It is to be found which of 10 sheets that contain tungsten reaches an ionisation energy of 8.94 eV to within 0.08 eV. For this, HSE06@PBE calculations in GPAW are run on one candidate at a time. The crystal structures had been relaxed with PBEsol before these calculations were made.

Earlier calculations provide the band gap of every candidate, as shown below.

```
candidate  band gap (eV)
WMoTe2Se2            1.8
WMoO4                1.9
WO2                  2.2
ZnWO4                5.6
W2MoTe6              1.6
W3MoSe8              2.1
W3MoTe8              1.6
WMo3S8               2.3
W3MoO8               2.1
WMo3Se8              2.0
```

Earlier results for sheets that contain tungsten show that those with a larger band gap mostly have a higher ionisation energy. This trend is used to guide the choice of candidates.

A first calculation was made for W3MoSe8, giving 5.27 eV. The value is too low. The search moves to a larger band gap. For ZnWO4, with 5.6 eV, the result is 8.98 eV. This is the crystal that was looked for, and no further candidates are examined. In total, two runs were required.